To answer at which biaxial strain in the (110) plane the mean nearest-neighbour distance of Ba2TiSnO6 (P4/mmm) reaches 2.13 Å within 0.01 Å, runs with PBEsol in VASP 6.6.1 are carried out. Only the settings -3, -1.5, 0, +1.5 and +3 % were available for the runs.

With 0 % as the first setting, the result is 2.17 Å. It is known that stretching a crystal usually moves its atoms apart. With the present value too high, the next run therefore uses -3 %, which yields 2.13 Å. With this value inside the tolerance, the search is complete after two runs.